Our aim was to tune the strain along [010] under uniaxial stress until the density of Al2Ga2AsP3 (Amm2) came within 0.005 g/cm³ of 3.678 g/cm³. All runs were done in CP2K 2026.2 with LDA. The runs were limited to -2.4, -1.2, 0, +1.2 and +2.4 %, so no other settings were available to us.

The run at 0 % comes out at 3.668 g/cm³. So far the value is too low. We know that stretching a crystal usually lowers its density, so the next step was -2.4 %, which gave 3.715 g/cm³. The runs at -2.4 % and 0 % enclose the target. At -1.2 %, between them, the result is 3.691 g/cm³. The target of 3.678 g/cm³ lies between the results for -1.2 % and 0 %, which are neighbouring settings, but neither result is within the tolerance. The closest one is 0 % with 3.668 g/cm³. A straight line between the two results would reach the target at about -0.5 %.

Below is a table of all the runs mentioned above, kept in the order in which they were run.

<table>
<tr><th>strain (%)</th><th>density (g/cm³)</th></tr>
<tr><td>0</td><td>3.668</td></tr>
<tr><td>-2.4</td><td>3.715</td></tr>
<tr><td>-1.2</td><td>3.691</td></tr>
</table>